Determination of the strain along the line at right angles to a shortest lattice vector under uniaxial stress required for a target band gap in WMoS4 (single layer)

The aim was to identify the strain along the line at right angles to a shortest lattice vector under uniaxial stress at which WMoS4 (single layer) has a band gap of 1.63 eV, within 0.01 eV. To this end, PBEsol calculations were carried out with GPAW 26.7.0. Only the settings 0, +1, +2 and +3 % could be sampled in the calculations.

A first run at 0 % gave 1.81 eV. The first run sat at the edge of the available settings and exceeded the target. The search therefore moved inward to +1 %, where the result was 1.77 eV. The result moved toward the target without reaching it. A run at +2 %, further in the same direction, gave 1.72 eV. A linear estimate from the previous two runs suggests +3.8 %. Accordingly, +3 % was chosen as the nearest available setting, yielding 1.64 eV. This result agrees with the target within the tolerance, so that no further runs were required.